# Biaxial strain in the (0001) plane as a control on the in-plane stress of Mg2ScSe3F (P-6m2)

The aim here is to find the biaxial strain in the (0001) plane at which Mg2ScSe3F (P-6m2) attains an in-plane stress of -2.96 GPa, to within 0.60 GPa. The in-plane stress is computed with WC in SIESTA. No settings other than -3, -1.5, +1.5 and +3 % were considered in the runs.

The search opens with a run at -3 %, which gives -6.19 GPa.

The current value is too low, and the physics offers a clear guide here: more stretching needs more tensile stress. Following this, the search turns to -1.5 %, where the value is -2.95 GPa.

This meets the target of -2.96 GPa within the tolerance, which concludes the search after two runs.